For NbIBrO (single layer), we search for the biaxial strain in its plane that yields a minimum direct gap of 0.72 eV within 0.02 eV, running PBEsol calculations in GPAW 26.7.0. A prior relaxation with PBE supplies the crystal structures for these calculations. Runs are available at -1.5, 0, +1.5 and +3 % and at no other settings.

A first run at +3 % returns 1.07 eV. With the first run at the edge of the range and its value too high, every remaining candidate lies on one side. The search turns to 0 % and obtains 0.84 eV. A linear estimate places the target at about -1.6 %. Taking the nearest available setting, -1.5 %, we obtain 0.71 eV. With this result inside the tolerance, the search concludes.